We seek a crystal with a density of 7.543 g/cm³, within 0.100 g/cm³, among 10 crystals that contain hafnium. Each candidate is calculated in turn with PBEsol+U, using VASP.

The mean atomic mass of each candidate needs no new calculation. It is given in the table below.

```
candidate  structure  mean atomic mass (u)
Hf3GeO8         P2/m                    61
ZrHfGe2O8       P422                    45
ZrHfSi2O8       Immm                    38
HfSnO4          Cmmm                    60
HfZn2SiO6         R3                    43
HfSn3O8         Cmmm                    55
HfTiN2O         I4mm                    54
HfTiPb2O6       Pmm2                    74
ZrHfTi2O8       P422                    41
HfTiPb2O6       I4mm                    74
```

Among crystals that contain hafnium, the mean atomic mass and the density mostly rise together, according to earlier results. The search uses this relation.

The first candidate is Hf3GeO8. Its density comes out as 8.732 g/cm³. Too high a value calls for a lower mean atomic mass. The candidate ZrHfGe2O8, with 45 u, is calculated next and gives 7.333 g/cm³. Too low a value calls for a higher mean atomic mass. The candidate HfTiN2O, with 54 u, is calculated next and gives 5.656 g/cm³. The rule of thumb fails for HfTiN2O, whose result lies further from the target. Other factors besides the mean atomic mass must play a role. The search proceeds. Since the result is too low, a candidate with a higher mean atomic mass is chosen. HfSnO4 has a mean atomic mass of 60 u and gives 8.130 g/cm³. A linear estimate from the last two results places the target near a mean atomic mass of 59 u. The closest remaining candidate is HfSn3O8, at 55 u. Its result is 7.463 g/cm³. It meets the target of 7.543 g/cm³ within the tolerance. The search ends after five runs.